# Screening crystals of four elements for a chosen effective hole mass

Goal: among 13 crystals of four elements, a crystal with an effective hole mass of 1.5 mₑ (within 0.1 mₑ). Each candidate was run singly with r2SCAN in GPAW 26.7.0. The band gap of each candidate was already known from earlier calculations:

| candidate | structure | band gap (eV) |
|---|---|---|
| Na2YAgBr6 | Fm-3m | 3.117 |
| CaMgNF | I-4m2 | 1.372 |
| Pb6Te2Se3S | Cm | 0.680 |
| Rb2Pt3Se2S2 | Fmm2 | 1.427 |
| TiSi2GeO8 | Imm2 | 2.289 |
| LuYSi2O7 | C2/c | 5.380 |
| BeCdSeS | P3m1 | 1.562 |
| Cd4P6ICl | C2 | 1.450 |
| ScAlTl2F8 | I4/mmm | 4.775 |
| MgZn3SeS3 | Pm | 2.596 |
| Y2Sc3Al3N8 | Cm | 1.286 |
| NaLiY2Te4 | Cm | 1.187 |
| Cd4TeSe2S | P-42m | 0.936 |

Previous results for crystals of four elements had shown that the effective hole mass was mostly larger where the band gap was larger. This was used to pick candidates.

First candidate: CaMgNF. Its effective hole mass came out as 0.9 mₑ. Since the value was too low, the next candidate needed a larger band gap. MgZn3SeS3, at 2.596 eV, was run and gave 0.4 mₑ. MgZn3SeS3 went the wrong way, against the rule of thumb. The band gap evidently did not decide the result alone. Continued. To bring the value up toward the target, a larger band gap was tried: ScAlTl2F8, at 4.775 eV, which gave 1.5 mₑ. That matched the target of 1.5 mₑ within the tolerance, and the search among crystals stopped here.